A worked example: screening crystals that contain oxygen by mean nearest-neighbour distance

Our goal is a crystal with a mean nearest-neighbour distance of 2.5787 Å, within 0.0200 Å, chosen from 11 crystals that contain oxygen. The calculations use r2SCAN in the unnamed code, and we run them for one candidate at a time.

Before we start, it helps to look at the known mean atomic mass of each candidate, listed below.

| candidate | mean atomic mass (u) |
|---|---|
| BaTiAl2O6 (R32) | 34 |
| Lu2MgHfO6 (R3) | 65 |
| La4CdS6O (P6_3mc) | 73 |
| La5YO9 (Cm) | 62 |
| Mg2ZnO3 (Immm) | 27 |
| BaNaNb2O6 (P4/mmm) | 44 |
| TiSi3O8 (P3m1) | 22 |
| ZrNiO3 (R-3) | 40 |
| HfPbO3 (P4/mbm) | 87 |
| InCuO2 (P6_3/mmc) | 53 |
| ScRuBi2O6 (P4/mmm) | 66 |

Earlier calculations on crystals that contain oxygen show a trend that guides our choice: crystals of this kind with a higher mean atomic mass mostly have a larger mean nearest-neighbour distance.

We start with BaNaNb2O6, whose mean nearest-neighbour distance comes out as 2.1805 Å. Since the value is too low, a crystal with a higher mean atomic mass is chosen next. This is La4CdS6O, with 73 u, and it gives 2.5914 Å. That is within the tolerance, which means we have found the crystal we wanted.